At which biaxial strain in the (001) plane does the mean nearest-neighbour distance of In2Ni3Cu3Sb2 (Pmm2) come to 2.472 Å, within 0.002 Å? This question is addressed by PET-MAD-S 1.6 calculations performed with UPET. Runs are available exclusively at -3.6, -2.4, -1.2 and 0 %, and no intermediate settings were examined.

An initial run at -1.2 % yields 2.486 Å. The result to date is too high. It is established that stretching a crystal usually moves its atoms apart, so the search continues with -2.4 %, for which a value of 2.473 Å is obtained. Agreement with 2.472 Å is thus achieved within the tolerance, concluding the search after two runs.